To find which of 8 crystals that contain aluminium reaches a shear modulus of 97.98 GPa within 2.00 GPa, the shear modulus is calculated for one candidate after another with r2SCAN+D4 in VASP. The table lists the volume per atom of every candidate, taken from earlier calculations.

| candidate | volume per atom (Å³) |
|---|---|
| AlGaIn2As4 (Pmm2) | 25.239 |
| AlGaIn2As2P2 (Pmm2) | 23.903 |
| GaAlAs2 (P3m1) | 22.573 |
| AlN (zinc blende) | 10.329 |
| AlP (zinc blende) | 20.299 |
| AlB2AsP2 (I-4m2) | 14.947 |
| Al2Au (antifluorite) | 17.881 |
| GaAlSb2 (P3m1) | 28.869 |

In earlier results for crystals that contain aluminium, the shear modulus is mostly lower when the volume per atom is larger. This is used to choose the next candidate. The first candidate is AlGaIn2As2P2, with a calculated shear modulus of 39.01 GPa. Since the value is below the target, a candidate with a smaller volume per atom follows: AlB2AsP2, at 14.947 Å³. Result: 97.79 GPa. This meets the target: AlB2AsP2, with 97.79 GPa.